# A target electron affinity among single layers

Which of 9 single layers has an electron affinity of 2.105 eV, within 0.200 eV? We answer this one candidate at a time. Each calculation uses r2SCAN+D3(BJ)-ATM in the unnamed code. The table gives the band gap for each candidate. These values come from earlier calculations.

| candidate | band gap (eV) |
|---|---|
| MoSeS | 1.68 |
| InSe | 2.03 |
| V2Pd3S8 | 1.99 |
| SnSe2 | 1.12 |
| BN | 5.23 |
| CdMoTeO6 | 3.61 |
| NaNbCl6 | 2.62 |
| BiSbS3 | 1.08 |
| AlHO2 | 5.08 |

Earlier results for single layers show a pattern. Those with a larger band gap mostly have a smaller electron affinity. This guides the choice. First candidate: SnSe2, with an electron affinity of 5.211 eV. This is too high. So a crystal with a larger band gap comes next. That is CdMoTeO6, with a band gap of 3.61 eV. It gives 4.684 eV. Too high. The next candidate needs a larger band gap. We take BN, at 5.23 eV. The result is 0.807 eV. A straight line through the last two results puts the target at a band gap of about 4.69 eV. Among those left, AlHO2 comes nearest, at 5.08 eV. It gives 0.865 eV. The search ends without a match. The results so far and the search rule place the wanted crystal at a band gap between 3.61 eV and 5.08 eV. None of the untried candidates lies in that range. The closest result is that of AlHO2, at 0.865 eV.